### The effective hole mass of crystals that contain cadmium and the search for a match

We look among 10 crystals that contain cadmium for an effective hole mass of 0.098 mₑ, within 0.020 mₑ. The effective hole mass is computed for a single candidate at a time, using PBEsol in Quantum ESPRESSO 7.5.

Past calculations have worked out the minimum direct gap for each of these crystals. The table below collects them.

```
candidate,structure,minimum direct gap (eV)
ZnCd4HgTe6,Pm,0.37
Cd2SiGeN4,P2_1,1.70
MgCdSnS3,P3m1,1.10
CdHg2Te3,C2,0.60
MgCd7Se8,P3m1,0.64
In4CdP4Se,R3m,0.39
ZnCd3Te3Se,R3m,0.35
CdPb4Te4S,R3m,0.56
Cd3SeS2,I-4m2,0.74
CaZn2Cd3S6,P3m1,1.36
```

For crystals that contain cadmium, earlier results point one way. When the minimum direct gap is larger, the effective hole mass is mostly larger too. That helps decide which candidate to try. First up is MgCd7Se8, with an effective hole mass of 0.219 mₑ. To bring the value down, we need a smaller minimum direct gap. In4CdP4Se has 0.39 eV and gives 0.112 mₑ. That matches the target of 0.098 mₑ. The search ends here, after two runs.